# The electronic permittivity across crystals that contain gallium and the crystal closest to a target

We search 13 crystals that contain gallium for an electronic permittivity of 8.84, within 0.20, calculating one candidate after another with r2SCAN in the unnamed plane-wave code. Earlier calculations provide the minimum direct gap for every candidate, listed in the following table.

```
candidate    structure  minimum direct gap (eV)
NbGaO4            C2/m                      4.3
Al4GaAsP4          R3m                      2.3
AlGaBN3           P3m1                      3.8
Al3GaO6            R-3                      5.8
AlGa4P5          I-4m2                      1.9
GaCuO2        P6_3/mmc                      2.2
Al2Ga4As3P3         P1                      1.8
AlGa2As2P         P3m1                      1.6
AlGa4N5          I-4m2                      2.6
GaInP2          Pmn2_1                      1.5
Ga2InP3          I-4m2                      1.6
AlGa5N6           P3m1                      2.6
AlGaIn2AsP3       Pmm2                      1.5
```

In earlier results for crystals that contain gallium, the electronic permittivity was mostly lower where the minimum direct gap was larger. This tells us which candidate to try next. First up is GaInP2, which gives 9.62. Too high. We move to a larger minimum direct gap and take AlGa4P5, with 1.9 eV, which gives 8.92. That is close enough to 8.84. This crystal is the answer, and the search took two runs.